# NaLaScNbO6 (C2/m) with the strain along [100] under uniaxial stress varied to match a required volume per atom

The exercise asked at which strain along [100] under uniaxial stress the volume per atom of NaLaScNbO6 (C2/m) reached 12.99 Å³, within 0.01 Å³. Calculations with r2SCAN in VASP were used to answer it. Runs could be carried out only at 0, +1, +2 and +3 %, so the search was restricted to these settings.

Starting at 0 %, we found 12.77 Å³. The result so far was too low. Since stretching a crystal usually gives it more volume, the next run used +2 %, which gave 12.92 Å³. The linear estimate from the last two runs was about +2.9 %. The closest setting available was +3 %, and it gave 12.99 Å³. The value was within the tolerance of the target, which ended the search.